Using PBE in the unnamed plane-wave code, we search for the biaxial strain in the (001) plane that brings the volume per atom of NiPd2PtGe4 (Pm) to 15.65 Å³, accepting any result within 0.04 Å³. The available settings are -4.5, -3, -1.5 and 0 %, and any answer must come from this list.

A first run at 0 % yields 15.97 Å³.

Our current value was too high. Physics helps here: stretching a crystal usually gives it more volume. That fixes the side of the next setting, -1.5 %, and the run there gave 15.76 Å³.

We are closer but not there yet, so we continued in the same direction to -4.5 %. It gives 15.41 Å³.

From a linear estimate through the last two points, the target lies near -2.4 %. We ran the closest available setting, -3 %, and obtained 15.58 Å³.

No available setting meets the tolerance. The neighbours -3 % and -1.5 % bracket the target of 15.65 Å³, yet both miss it. Of the two, -3 % comes closest with 15.58 Å³, and interpolating linearly between them puts the target near -2.4 %.